## How the share of V replaced by Ta sets the volume per atom of VCo2Ni (R-3m)

For VCo2Ni (R-3m), we look for the share of V replaced by Ta that brings the volume per atom to 10.946 Å³, allowing a tolerance of 0.050 Å³. Each run is a PBEsol calculation in VASP. Only the following settings can be computed: 0, 33.3, 66.7 and 100 %.

At 0 %, the first calculation yields 10.537 Å³.
Since the first run sat at an extreme setting and gave too low a value, only one direction is left to search. The next run used 66.7 %. It gave 11.311 Å³.
A straight line through the last two runs reaches the target at about 35 %. The nearest setting available is 33.3 %, which gives 10.953 Å³.
This is within the tolerance, so the search ends here.